### Searching among crystals that contain indium for a crystal with a given minimum direct gap

Here I look among 11 crystals that contain indium for one with a minimum direct gap of 2.55 eV within 0.08 eV, calculating each candidate in turn with HSE06 in the unnamed code. The geometries come from a prior relaxation with r2SCAN.

For every candidate the mean atomic mass is known beforehand:

| candidate | mean atomic mass (u) |
|---|---|
| In3Ru (P4_2/mnm) | 111.38 |
| AlGa2In2N5 (I-4m2) | 46.61 |
| AlInBSb3 (Cm) | 86.32 |
| Al3GaInSb5 (R3m) | 87.43 |
| Ga2In3N5 (Imm2) | 55.39 |
| LiInSe2 (I-42d) | 69.93 |
| Ga4In3As7 (R3m) | 81.99 |
| Ga2In5N7 (R3m) | 57.97 |
| InSb (zinc blende) | 118.29 |
| AlInBP3 (Cm) | 40.92 |
| InPSe2S2 (C2) | 61.31 |

In earlier results for crystals that contain indium, the minimum direct gap is mostly smaller when the mean atomic mass is higher. This tells me which candidate to try.

I begin with InPSe2S2 and get a minimum direct gap of 3.07 eV.

Too high. I move to a higher mean atomic mass and choose Ga4In3As7 (81.99 u), which gives 0.54 eV.

A linear estimate from the last two results gives a mean atomic mass of about 65.56 u. The closest remaining candidate is LiInSe2 (69.93 u), which yields 2.57 eV.

This crystal is the answer, and I need no further candidates.